# Finding the strain along [001] under uniaxial stress that gives ZnCdHg2Te4 (Pmm2) a chosen minimum direct gap

The question here is at which strain along [001] under uniaxial stress the minimum direct gap of ZnCdHg2Te4 (Pmm2) reaches 0.32 eV, within 0.01 eV. We answer it with r2SCAN calculations in VASP. Keep in mind that runs are possible only at -2.4, -1.2, 0, +1.2 and +2.4 %, and at no other setting.

At 0 %, our first calculation comes out at 0.35 eV.

The value is above the target, and one point doesn't show us the direction. A second run at +1.2 % gives 0.32 eV.

So +1.2 % does it, with 0.32 eV. We got there in two runs.